**Picking one of the crystals of space group R-3m by its transverse speed of sound**

We have 12 crystals of space group R-3m. We want one with a transverse speed of sound of 3.58 km/s, give or take 0.10 km/s. Each candidate is calculated in turn with SevenNet-l3i5 in SevenNet. Previous calculations already give one property for each candidate. That property is the mean nearest-neighbour distance. The table shows it.

| candidate | mean nearest-neighbour distance (Å) |
|---|---|
| NaAlO2 | 2.059 |
| Gd2SeS | 2.827 |
| VMnN2 | 2.055 |
| NiO | 2.112 |
| Nb2CO | 2.219 |
| Ni3Au | 2.524 |
| RbBiF4 | 2.419 |
| Mg4Cd3O7 | 2.226 |
| LaTaTe2O2 | 2.635 |
| ZrGe5N8 | 1.963 |
| Hf3TiC4 | 2.278 |
| Pd3Bi2O2 | 2.333 |

Earlier results on crystals of space group R-3m help here. Where the mean nearest-neighbour distance is larger, the transverse speed of sound is mostly lower. The next candidate is chosen on this basis.

1. We calculate RbBiF4 first. Its transverse speed of sound is 1.84 km/s.
2. The result is too low. VMnN2 has a smaller mean nearest-neighbour distance, namely 2.055 Å. It comes out at 3.78 km/s.
3. The linear estimate from the last two results is a mean nearest-neighbour distance of about 2.093 Å. Among the remaining candidates, NiO is nearest, with 2.112 Å. The result is 3.52 km/s.

This crystal is the one sought. The search took three runs.